Goal: among 8 crystals of space group P-3m1, one with a density of states near the Fermi level of 0.252 states/eV per atom, within 0.020 states/eV per atom. Candidates run one by one with rSCAN in GPAW. The input structures are r2SCAN relaxed structures.

The candidates, with mean atomic mass as already known:

```
candidate,mean atomic mass (u)
Al3NiRu2,57
Si2Sn,58
Al3NiCu2,44
CoCuSn2,90
Al3AsP2,36
CoAuSn2,123
Al3NiRh2,58
CoAgSn2,101
```

In earlier results for crystals of space group P-3m1, the density of states near the Fermi level is mostly higher when the mean atomic mass is higher. This is used to pick candidates.

First candidate: Al3NiRh2, density of states near the Fermi level 0.605 states/eV per atom.

The result is too high, so Al3AsP2 follows, its mean atomic mass lower at 36 u. Result 0.254 states/eV per atom.

That meets the target. The search ends with this crystal after two runs.